In this example we ask which of 9 crystals that contain indium has a band gap of 3.010 eV, within 0.090 eV. The band gap is calculated for one candidate at a time, using PBE0@PBE in GPAW 26.7.0. The geometry of each crystal was fixed in advance by a relaxation with PBE.

The table below gives the mean atomic mass of each candidate, which is known in advance.

```json
[
  {"candidate": "InGe4BiSb2Te10", "structure": "Pm", "mean atomic mass (u)": 119},
  {"candidate": "LiInSe2", "structure": "R-3m", "mean atomic mass (u)": 70},
  {"candidate": "Y2InN3", "structure": "Immm", "mean atomic mass (u)": 56},
  {"candidate": "InB2N3", "structure": "Cm", "mean atomic mass (u)": 30},
  {"candidate": "InSe", "structure": "Pnnm", "mean atomic mass (u)": 97},
  {"candidate": "Y2InN3", "structure": "C2/c", "mean atomic mass (u)": 56},
  {"candidate": "Sr2TaInN4", "structure": "C2/m", "mean atomic mass (u)": 66},
  {"candidate": "AlInO3", "structure": "R3c", "mean atomic mass (u)": 38},
  {"candidate": "MgZnIn4O8", "structure": "F-43m", "mean atomic mass (u)": 48}
]
```

To choose among the candidates, we can draw on earlier results for crystals that contain indium. In these, crystals with a higher mean atomic mass mostly have a smaller band gap.

To begin with, we calculate LiInSe2 and find a band gap of 2.204 eV. Because this is too low, the next run is for Y2InN3 (Immm), a crystal with a lower mean atomic mass (56 u). It yields 3.068 eV. This crystal therefore meets the target of 3.010 eV, and the search is complete. It took two runs.